**Target change in volume per atom of Pb2SeS (P4/mmm) and the corresponding pressure**

The question is at which pressure the change in volume per atom of Pb2SeS (P4/mmm) comes to −3.48 %, within 0.20 %. It was answered by calculations with r2SCAN using VASP. Only the values 1, 2, 3 and 4 GPa can be sampled in the calculations.

The calculation at 1 GPa, the first of the series, gave −1.75 %.

Since the first run, at the outermost setting, gave too high a value, only one direction was left open. Accordingly, 2 GPa was examined next, and −3.37 % was obtained. The value agrees with the target of −3.48 % within the tolerance, and the search was therefore stopped after two runs.